At which share of Zn replaced by Hg does the mean nearest-neighbour distance of ZnTe (zinc blende) reach 2.703 Å, within 0.005 Å? We answer this with PBEsol calculations in VASP 6.6.1. In this exercise, calculations are limited to 0, 25, 50, 75 and 100 %.

We start at 25 % and get 2.659 Å.

The result is too low, but a single run cannot tell us which way to move. A second run at 0 % gives 2.628 Å.

Drawing a straight line through the last two results, we expect the target at about 60 %. We run at the closest available setting, 50 %, and get 2.687 Å.

From a straight line through the last two points, the target should lie near 64 %. The closest setting we can use is 75 %, and there the result is 2.713 Å.

The search ends without a match. The target of 2.703 Å lies between the results for 50 % and 75 %, which are neighbours among the available settings, and both miss the tolerance. Of the two, 75 % comes closest with 2.713 Å. Drawing a straight line between them puts the target at about 65 %.

To keep track, every run mentioned above is listed here in the order in which it was made.

| share replaced (%) | mean nearest-neighbour distance (Å) |
|---|---|
| 25 | 2.659 |
| 0 | 2.628 |
| 50 | 2.687 |
| 75 | 2.713 |